This entry records the search for a crystal, among 15 crystals that contain selenium, with a band gap of 2.149 eV, within 0.060 eV. The band gap is calculated with LDA in Elk, one candidate at a time. Relaxation of the crystal structures had been carried out beforehand with PBEsol.

The table below gives the known mean atomic mass for every candidate.

| candidate | structure | mean atomic mass (u) |
|---|---|---|
| Sn4SeS3 | Pm-3m | 81 |
| Zn2SeS | P-4m2 | 60 |
| Sr4SeS3 | Pm-3m | 66 |
| CdSnSeS | R3m | 86 |
| In2HgSe4 | I-4 | 107 |
| Zn2TeSe | P3m1 | 84 |
| Ti3SnSe8 | P-4 | 75 |
| ZnSe | wurtzite | 72 |
| Pb2SeS | R-3m | 131 |
| PdSe | NiAs type | 93 |
| Cd2SeS | R-3m | 84 |
| ZnCdTeSe | Pmm2 | 96 |
| Sn4Se3S | Pm-3m | 93 |
| Cd2SeS | P-4m2 | 84 |
| CdSe | zinc blende | 96 |

Among crystals that contain selenium, earlier results indicate that a higher mean atomic mass mostly goes with a smaller band gap. The choice of candidates follows this trend. The search begins with Cd2SeS (P-4m2), for which the calculated band gap is 0.538 eV. Too low. The search turns to Sr4SeS3, whose mean atomic mass of 66 u is lower, and finds 2.162 eV. This crystal therefore meets the target of 2.149 eV within the tolerance and is the one sought.